### Determination of the biaxial strain in the (010) plane at which Si3GeO8 (P2/m) attains a target volume per atom

The question addressed was at which biaxial strain in the (010) plane the volume per atom of Si3GeO8 (P2/m) attains 8.422 Å³, within 0.020 Å³. It was answered by rigid-ion Morse calculations performed with LAMMPS. Only the settings -2, -1, 0, +1 and +2 % can be used for the runs.

A first calculation was made at 0 %, yielding 8.607 Å³.

A value that is too high has been obtained up to this point. Since stretching a crystal usually gives it more volume, the setting -2 % is selected next, and the result is 8.412 Å³. The target of 8.422 Å³ is thus met within the tolerance, and the search is ended after two runs.